Band gap of ZrO2 (P4_2/nmc) as a function of strain along [001] under uniaxial stress

At which strain along [001] under uniaxial stress does the band gap of ZrO2 (P4_2/nmc) come to 3.921 eV, within 0.020 eV? Calculations with PBE+SOC in GPAW give the answer. The atomic positions and cell shapes were taken from a prior relaxation with PBEsol. Results can be looked up for the settings -2.4, -1.2, 0, +1.2 and +2.4 %, but not for any intermediate setting.

The search begins with a run at 0 %. The result is 4.045 eV.

That is too high, and one run alone does not show which way to go, so a second run is made at −2.4 %. It gives 3.781 eV.

From a linear estimate based on the last two runs, the target should lie at about −1.1 %. Running at −1.2 %, the closest available setting, gives 3.921 eV.

Since this is within the tolerance, the search is complete.